Which of 9 crystals of two elements has a maximum zone-centre phonon frequency without LO shift of 533.56 cm⁻¹, within 30.00 cm⁻¹? Candidates are calculated one by one, using PET-OMAD-S+D3(BJ) in UPET.

Values of mean nearest-neighbour distance from earlier calculations are available for all candidates and are given here.

| candidate | structure | mean nearest-neighbour distance (Å) |
|---|---|---|
| NbP | I4_1md | 2.49 |
| CdSe | zinc blende | 2.61 |
| BaB6 | Pm-3m | 1.92 |
| NbN | I4_1md | 2.20 |
| InN | zinc blende | 2.15 |
| Al2O3 | R-3c | 1.85 |
| SnO2 | rutile | 2.05 |
| SnS2 | rutile | 2.50 |
| MgC2 | C2/c | 1.58 |

Earlier results for crystals of two elements show that those with a larger mean nearest-neighbour distance mostly have a lower maximum zone-centre phonon frequency without LO shift. This guides the choice of candidates.

First candidate: SnO2, giving a maximum zone-centre phonon frequency without LO shift of 740.44 cm⁻¹. The value exceeds the target. We therefore moved to NbN, whose mean nearest-neighbour distance is larger at 2.20 Å, and obtained 547.65 cm⁻¹. That identifies the crystal sought. The search is complete after two runs.